Using PBE in VASP, I look for the pressure at which Al6Sb2P3N (P3m1) reaches a lattice parameter c of 19.4290 Å, within 0.0200 Å. Available settings: 0, 1.5, 3, 4.5 and 6 GPa. Calculations at other settings are not possible.

The first run, at 0 GPa, gives 19.5764 Å. So far the result is too high. Because pressure usually shortens the lattice parameters, the next run used 1.5 GPa. It gives 19.4761 Å. That moved toward the target without reaching it. The next run is further on, at 3 GPa, and gives 19.3886 Å. The search ends without a match. Results for 1.5 GPa and 3 GPa, adjacent settings, fall on either side of 19.4290 Å, and both are outside the tolerance. 3 GPa comes closest at 19.3886 Å. Interpolating linearly between them, I estimate the target setting at about 2.3 GPa.